Which share of N replaced by C brings the density of TaNbN2 (P-6m2) to 11.721 g/cm³ within 0.030 g/cm³? PBEsol runs in VASP decide it. Choice of setting is restricted to 0, 25, 50, 75 and 100 %.

Start at 0 %, giving 11.996 g/cm³. Since the first run already sat at an end of the range and came out too high, the search can only move the other way. 50 % gives 11.655 g/cm³.

The results at 0 % and 50 % straddle the target. 25 % lies between and gives 11.828 g/cm³. Between 25 % and 50 % the result crosses the target of 11.721 g/cm³, but both miss the tolerance, and there is no setting between them. Best result: 11.655 g/cm³, for 50 %. A straight line between the two reaches the target near 40 %.